**Which biaxial strain in the (10-10) plane gives CoNiSi4 (R-3m) the density we want?**

The task is to find the biaxial strain in the (10-10) plane at which CoNiSi4 (R-3m) has a density of 4.832 g/cm³, within 0.008 g/cm³. I use PBE in VASP 6.6.1 for the calculations. Keep in mind that the calculations cover just 0, +1, +2 and +3 %. Values in between were not computed.

My first run, at 0 %, gives 4.893 g/cm³. The current result is too high. I use the fact that stretching a crystal usually lowers its density to choose the side, and run +2 %. The result is 4.778 g/cm³.

The linear estimate from the last two runs is about +1.1 %. I use +1 %, the nearest available setting, which gives 4.835 g/cm³. This is within the tolerance of the target, so I stop here after three runs.